Which of 8 point defects in crystals that contain copper has a change in volume per atom of 2.836 %, within 0.100 %? The change in volume per atom is calculated with AM05 in SIESTA, one candidate at a time.

For each candidate, the distance to the site's neighbours was obtained in earlier calculations. The values are collected here.

| candidate | crystal structure | defect | mean distance to neighbours (Å) |
|---|---|---|---|
| CuSnPF | P4/mmm | 25% Ag | 2.402 |
| LiCuAu | Imma | 12.5% Al | 3.025 |
| Sr2CuO4 | I4/mmm | N-doped, cell of 35 atoms | 1.831 |
| Cu2ZnSnS4 | I-4 | Y-doped, cell of 32 atoms | 2.572 |
| Na3CuO2 | Ibam | Cd-doped, cell of 24 atoms | 2.371 |
| CuInS2 | I-42d | 10% Pt | 2.356 |
| Al2Cu | CdI2 type | 5.56% Zn | 2.722 |
| Cu2O | Pn-3m | F-doped, cell of 24 atoms | 1.989 |

For point defects in crystals that contain copper, the distance to the site's neighbours and the change in volume per atom mostly move in opposite directions in earlier results, with a larger distance to the site's neighbours going with a smaller change in volume per atom. The choice below follows this.

First, LiCuAu with 12.5% Al is calculated, giving -0.527 %. Too low. A smaller distance to the site's neighbours is needed, so F-doped Cu2O (1.989 Å) is next, giving 2.889 %. That is within the tolerance, so this crystal is the answer, found after two runs.